Out of 13 films that contain arsenic, I wanted one whose electron affinity came to 4.88 eV within 0.07 eV. I ran PBEsol calculations in the unnamed plane-wave code, one candidate after another.

For each candidate, the band gap from earlier calculations is shown in the table.

<table>
<tr><th>candidate</th><th>crystal structure</th><th>film</th><th>band gap (eV)</th></tr>
<tr><td>In5As3P2(11-20)</td><td>R3m</td><td>8.5 Å</td><td>1.010</td></tr>
<tr><td>Ga4SbAsP2(11-20)</td><td>R3m</td><td>6.0 Å</td><td>0.167</td></tr>
<tr><td>Ga2In3As2P3(11-20)</td><td>R3m</td><td>6.1 Å</td><td>0.399</td></tr>
<tr><td>GaAlAs2(110)</td><td>I-42d</td><td>14.0 Å</td><td>0.712</td></tr>
<tr><td>BeSnAs2(110)</td><td>I-42d</td><td>7.9 Å</td><td>0.408</td></tr>
<tr><td>Ga3SbAsP(11-20)</td><td>P3m1</td><td>6.1 Å</td><td>0.160</td></tr>
<tr><td>In2SbAs(110)</td><td>I-42d</td><td>13.4 Å</td><td>0.525</td></tr>
<tr><td>Ga2InAsP2(010)</td><td>Imm2</td><td>12.0 Å</td><td>0.562</td></tr>
<tr><td>RbCd4As3(11-20)</td><td>R-3m</td><td>4.5 Å</td><td>1.035</td></tr>
<tr><td>AlGa4InAs2P4(010)</td><td>Cm</td><td>11.9 Å</td><td>0.771</td></tr>
<tr><td>BaHfAs2(11-20)</td><td>R-3m</td><td>4.0 Å</td><td>0.944</td></tr>
<tr><td>Si6As2N4O3(010)</td><td>–</td><td>8 Å, As at the surface</td><td>0.812</td></tr>
<tr><td>KNa2AsO4(100)</td><td>I-42m</td><td>14.3 Å</td><td>3.207</td></tr>
</table>

In earlier results for films that contain arsenic, the electron affinity was mostly smaller when the band gap was larger, which I used to pick the next candidate.

My first pick was In5As3P2(11-20), with a result of 4.03 eV. The result was below the target, so the next candidate needed a smaller band gap. I chose Ga3SbAsP(11-20) (0.160 eV), which gave 4.85 eV. That matched the target of 4.88 eV within the tolerance, which made this crystal the answer.